Which biaxial strain in the (010) plane gives Si3SnO8 (Immm) a minimum direct gap of 6.30 eV, within 0.08 eV? Runs with HSE06 in the unnamed plane-wave code settle this. The geometries used here come from relaxations with PBEsol. Restrict the search to -3, -1.5, 0, +1.5 and +3 %, since these are the only settings at which runs can be carried out.

At 0 % the result is 5.54 eV. Since the result falls short of the target and one run gives no direction, we next try +3 % and obtain 4.77 eV.

A linear estimate from the last two runs puts the target near -3.0 %. We take the closest setting, -3 %, and obtain 6.29 eV. That is close enough to the target, so we stop here.

The table below lists every run described above, in the order in which it was carried out.

```
strain (%)  minimum direct gap (eV)
0                              5.54
3                              4.77
-3                             6.29
```